Setting the minimum direct gap of BaTiO3 (P4mm) through the pressure

We want to know at which pressure the minimum direct gap of BaTiO3 (P4mm) comes to 2.01 eV, give or take 0.01 eV. The calculations were done with PBEsol in Quantum ESPRESSO. I should say that runs are possible at 0, 2, 4 and 8 GPa and at nothing in between.

The first run was at 0 GPa, with a result of 2.24 eV. The first run was at one end of the available settings, and its result came out too high. That leaves only the settings on one side, so the next run used 2 GPa, which gives 2.18 eV. A linear estimate from the last two runs gives about 7.7 GPa. The next run was therefore at 8 GPa, the nearest available setting, with a result of 2.01 eV. This result is close enough to 2.01 eV, so no further runs are needed. The search took three runs in total.